**The band gap of CeO2 (fluorite) as a function of biaxial strain in the (001) plane, with a search for a target value**

Using PBEsol in FLEUR, I searched for the biaxial strain in the (001) plane that gives CeO2 (fluorite) a band gap of 1.88 eV, within 0.01 eV. I used structures that had been relaxed beforehand with r2SCAN. The available settings are -2, -1, 0, +1 and +2 %, and I have no runs between them.

The first run, at 0 %, gives 1.95 eV. The value is too high. With only one run the direction is unknown, so I try -1 % next, which gives 1.98 eV. The last two runs, joined by a straight line, point to about +2.3 %. I take +2 % as the nearest setting and obtain 1.81 eV. A linear estimate gives about +0.8 %. The nearest setting to that is +1 %, where the result is 1.88 eV. That is close enough to the target of 1.88 eV, and the search ends here.